## The volume per atom of HC4NCl (P-1) as a function of pressure: work so far

At which pressure does HC4NCl (P-1) reach a volume per atom of 11.60 Å³, within 0.10 Å³? We settle this with HSE06+D3 calculations done in VASP 6.6.1. The setup allows runs at 0, 2, 4 and 6 GPa only, and nothing in between.

The search begins at 0 GPa, with a result of 13.16 Å³. Our current value was too high. Physics helps here: pressure lowers the volume per atom. That fixes the side of the next setting, 4 GPa, and the run there gave 10.78 Å³. From a linear estimate through the last two points, the target lies near 2.6 GPa. We ran the closest available setting, 2 GPa, and obtained 11.57 Å³. This result is inside the tolerance, so the search is complete.